The question is which of 13 crystals with the wurtzite structure has a band gap of 2.051 eV, within 0.080 eV. The band gap is calculated for one candidate at a time with PW91 in FLEUR. The geometries on which these values rest were obtained by relaxation with PBE.

For all candidates the mean atomic mass is available in advance. It is listed below.

| candidate | mean atomic mass (u) |
|---|---|
| ZnS | 49 |
| InBi | 162 |
| InSb | 118 |
| SnC | 65 |
| AlP | 29 |
| AlSb | 74 |
| GaSb | 96 |
| HgTe | 164 |
| GaN | 42 |
| CdS | 72 |
| MgS | 28 |
| WN | 99 |
| WC | 98 |

In earlier results for crystals with the wurtzite structure, the mean atomic mass and the band gap mostly move in opposite directions, a higher mean atomic mass corresponding to a smaller band gap. This trend directs the search.

Starting with WC, one obtains 0.000 eV. Since the value is too low, the search moves to a lower mean atomic mass and takes AlP (29 u), which yields 1.973 eV. The crystal sought has thereby been found, after two runs in total.